## Tuning the volume per atom of In4NiAg (I422) by biaxial strain in the (001) plane

For In4NiAg (I422), we seek the biaxial strain in the (001) plane at which the volume per atom equals 20.101 Å³ within 0.020 Å³, using r2SCAN calculations in the unnamed plane-wave code. For reference, the available settings are -0.5, 0, +0.5 and +1 %, and no others.

The first run, at 0 %, gives 20.225 Å³. So far the result is too high, and stretching a crystal usually gives it more volume. The search therefore continues with -0.5 %, and the value becomes 20.114 Å³. The value is now close enough to 20.101 Å³, and the search ends after two runs.